## Searching crystals of three elements for a target band gap

Goal: find among 12 crystals of three elements one with a band gap of 1.16 eV within 0.10 eV. Candidates are calculated one after another using optB86b-vdW in VASP. The crystal structures were relaxed beforehand with r2SCAN. Already available for all candidates: the mean atomic mass.

```
candidate,structure,mean atomic mass (u)
BaMoO4,I4_1/a,49.55
ScNbO4,P2/c,33.64
ScAuGe,P6_3mc,104.85
TlAgTe,Pnma,146.62
Pb3Se2S,P-3m1,135.27
Nb2CN,P4/mmm,52.96
Sn2SeS3,Imm2,68.76
YCuO2,R-3m,46.11
Ge2SnN4,Pm,45.71
Nb2MoSi6,C222,50.03
Mg2Nb2O7,C2/m,31.49
V3GeN,Cmcm,47.89
```

Among crystals of three elements, a higher mean atomic mass mostly goes with a smaller band gap. This is known from earlier results. The search uses it to pick candidates.

First: ScAuGe. Result: 0.00 eV. The result is below the target. Sn2SeS3 has a lower mean atomic mass (68.76 u) and is tried next. It gives 0.70 eV. Linear estimate: mean atomic mass about 45.04 u. Closest left: Ge2SnN4, at 45.71 u. Value: 1.14 eV. The target was 1.16 eV. This crystal meets it. No further candidates are needed.